### Control of the uniaxial stress of NaMgSb (P4/nmm) through the strain along [110] under uniaxial stress

To find the strain along [110] under uniaxial stress that gives NaMgSb (P4/nmm) a uniaxial stress of 0.46 GPa within 0.07 GPa, I ran a series of PBEsol calculations with SIESTA. I could run the calculations only at the following settings: -2, -1, +1 and +2 %.

My first calculation was made at −1 % and gave −0.36 GPa. The last result was too low, and because more stretching needs more tensile stress, the following run used +2 %. It returned 0.66 GPa. From a straight line through the previous two runs, I estimated about +1.4 %. The nearest setting available was +1 %, where the value came out as 0.33 GPa. The search ended without a match. The target of 0.46 GPa falls between the results for the neighbouring settings +1 % and +2 %, but both lie outside the tolerance. I report +1 % as the closest, at 0.33 GPa, and linear interpolation places the target near +1.4 %.